A search over biaxial strain in the (111) plane for a target strain normal to the plane in CdSe (zinc blende)

We want to find the biaxial strain in the (111) plane at which CdSe (zinc blende) has a strain normal to the plane of 0.852 %, to within 0.090 %. The calculations are done with Stillinger-Weber in LAMMPS 22 Jul 2025. In this protocol, the allowed settings are fixed to -1.5, -0.75, +0.75 and +1.5 %. Intermediate settings cannot be run.

At -0.75 %, the first calculation gives 0.439 %. Known from physics: a crystal that is stretched in a plane usually gets thinner across it. With the current value too low, the search moves to -1.5 % and obtains 0.878 %. That is close enough to the target, and no further run is needed.